At which pressure does the mean nearest-neighbour distance of TiRu (CsCl type) come to 2.656 Å, within 0.001 Å? Calculations with SevenNet-l3i5 in SevenNet 0.13.0 answer this. Only the settings 0, 2, 4 and 6 GPa can be used for the calculations.

Starting at 6 GPa, the calculation gives 2.650 Å.

So far the result is too low. It is known that pressure usually brings the atoms closer together, and this points to 4 GPa as the next setting. That run gives 2.657 Å. This meets the tolerance, and no further runs are needed.